We seek the biaxial strain in the (111) plane that brings the minimum optical phonon frequency of LiHgP (half-Heusler) to 140.7 cm⁻¹, within 1.0 cm⁻¹, using PBE+D3(BJ) calculations in CP2K 2026.2. The admissible settings are 0, +1, +2 and +3 %, and no others.

Starting at 0 %: 167.8 cm⁻¹. Since the first run already sat at an end of the range and came out too high, every remaining candidate lies on one side of it. Next: +2 %. Result: 151.2 cm⁻¹.

The last two runs, joined by a straight line, put the target near +3.3 %. Run at +3 %, the closest available: 141.2 cm⁻¹. This is close enough to the target, and the search ends here after three runs.